At which share of Hg replaced by Mg does the effective hole mass of ZnHgS2 (R3m) reach 0.427 mₑ, to within 0.010 mₑ? Calculations with r2SCAN in VASP 6.6.1 can answer that. The calculations can only be run at a fixed set of settings: 0, 25, 50, 75 and 100 %.

Starting at 0 %, the calculation gives 0.261 mₑ. A shortfall at the very edge of the range tells us where not to look. The search therefore continues on the one remaining side with 25 %, which returns 0.363 mₑ.

Going by a straight line through the last two runs, the target should be near 41 %. The nearest setting, 50 %, produces 0.431 mₑ. With that, the target of 0.427 mₑ is met within the tolerance after three runs.